For TaSiC2 (P3m1), the biaxial strain in the (0001) plane that gives a volume per atom of 12.13 Å³ within 0.02 Å³ is determined with PET-MAD-S 1.6, using UPET. Only the settings -1.6, -0.8, 0, +0.8 and +1.6 % are available for runs.

A first run is made at −1.6 % and gives 12.03 Å³. The value obtained so far is too low. Since stretching a crystal usually gives it more volume, −0.8 % was run next, and 12.14 Å³ was obtained. The target of 12.13 Å³ is thereby met within the tolerance. No further runs are needed. For exactly 12.13 Å³, interpolation between the runs indicates a setting of about −0.873 %.